This section searches 10 films with (110) faces that contain oxygen for one with an ionisation energy of 6.96 eV within 0.10 eV. Each candidate's ionisation energy is calculated in turn with PBEsol, using VASP.

The candidates and their band gap, as obtained in earlier calculations, are tabulated below.

| candidate | crystal structure | film | band gap (eV) |
|---|---|---|---|
| Lu2Si2O7(110) | C2/m | 15.9 Å | 4.1 |
| SnO2(110) | I4_1/amd | 7.1 Å | 1.6 |
| Mg2ZnGeO4(110) | – | 8 Å, Ge at the surface | 2.0 |
| HfSiO4(110) | I4_1/amd | 9.3 Å | 4.5 |
| LuNbO4(110) | I4_1/amd | 5.0 Å | 3.7 |
| ZrSiO4(110) | I4_1/amd | 7.0 Å | 4.2 |
| TiO2(110) | I4_1/amd | 8.0 Å | 2.6 |
| Mg2Cd3O5(110) | – | 9 Å, Mg at the surface | 0.9 |
| Ba2LiReO6(110) | Fm-3m | 11.4 Å | 1.7 |
| K2HgO2(110) | I4/mmm | 8.3 Å | 2.2 |

In earlier work on films with (110) faces that contain oxygen, those with a larger band gap were mostly found to have a higher ionisation energy. Candidates are picked with this in mind.

1. The search starts with Ba2LiReO6(110), which gives 5.56 eV.
2. Since the result is below the target, TiO2(110) is chosen next for its larger band gap of 2.6 eV. Its result is 6.97 eV.

The result is within tolerance of the target, which identifies this as the crystal sought.